Search over 9 crystals of space group P4/mmm for a transverse speed of sound of 2.1 km/s within 0.1 km/s. Method: PET-OMat-S in UPET, one candidate per run. Volume per atom for each candidate, from earlier calculations:

<table>
<tr><th>candidate</th><th>volume per atom (Å³)</th></tr>
<tr><td>CdCoO2</td><td>12.03</td></tr>
<tr><td>NiCu6Pt</td><td>12.18</td></tr>
<tr><td>HfTaC2</td><td>11.80</td></tr>
<tr><td>ScInN2</td><td>12.33</td></tr>
<tr><td>Li2AlPTe</td><td>19.68</td></tr>
<tr><td>W2MoO9</td><td>14.21</td></tr>
<tr><td>CoPtSi4</td><td>14.41</td></tr>
<tr><td>NiMo</td><td>13.12</td></tr>
<tr><td>Li2IBr</td><td>24.28</td></tr>
</table>

For crystals of space group P4/mmm, earlier results link a larger volume per atom mostly to a lower transverse speed of sound. The next candidate is picked accordingly.

1. Start with NiMo: 3.0 km/s.
2. Above the target, so a larger volume per atom is needed: Li2AlPTe, at 19.68 Å³, gives 2.6 km/s.
3. Too high. Next is Li2IBr, whose volume per atom is larger (24.28 Å³). Result: 1.9 km/s.

Result: none found. The results so far and the search rule place the wanted volume per atom between 19.68 Å³ and 24.28 Å³, but no untried candidate lies in that range. Closest: Li2IBr, with 1.9 km/s.